Among 13 crystals of space group P4/mmm, one with a density of 4.2 g/cm³ within 0.4 g/cm³ is sought. Each candidate is calculated separately using PBE in the unnamed code. For all candidates the mean atomic mass is known in advance. The values are:

| candidate | mean atomic mass (u) |
|---|---|
| Mg3IrSn2 | 83.76 |
| GaAs2 | 73.19 |
| Ta2F | 126.97 |
| Si8N | 26.52 |
| TiO | 31.93 |
| Rh5Ir | 117.80 |
| In2S | 87.23 |
| Ga3As4Se | 73.48 |
| Y3NbO2 | 65.27 |
| CaTaO | 79.01 |
| Rh | 102.91 |
| CsPtS | 120.02 |
| GeCl3 | 44.75 |

The choice was guided by earlier results for crystals of space group P4/mmm, in which a higher mean atomic mass mostly comes with a higher density.

For the first candidate, Rh, the result is 10.4 g/cm³. The result is too high, so a crystal with a lower mean atomic mass is chosen next: GeCl3, with 44.75 u. It gives 2.8 g/cm³. A straight line through the last two results puts the target at a mean atomic mass of about 55.46 u. Of the crystals left, Y3NbO2 comes nearest, at 65.27 u, and gives 4.3 g/cm³. The result matches the target of 4.2 g/cm³, so this is the crystal sought. The search took three runs.